**Adjustment of the biaxial strain in the (110) plane for a chosen volume per atom of TiVO4 (I-4m2)**

This section determines the biaxial strain in the (110) plane at which TiVO4 (I-4m2) has a volume per atom of 10.79 Å³, to within 0.03 Å³, using PBEsol calculations in Quantum ESPRESSO 7.5. I could run the calculations only at the following settings: -2.4, -1.2, 0, +1.2 and +2.4 %.

The first run, at 0 %, gave 10.93 Å³. The last result was too high, and because stretching a crystal usually gives it more volume, the following run used −2.4 %. It returned 10.67 Å³.

From a straight line through the previous two runs, I estimated about −1.3 %. The nearest setting available was −1.2 %, where the value came out as 10.80 Å³. This is within the tolerance, so the search ended there after three runs.

For reference, every run mentioned in this article appears in the table below, in the sequence in which it was made.

```
strain (%)	volume per atom (Å³)
0	10.93
-2.4	10.67
-1.2	10.80
```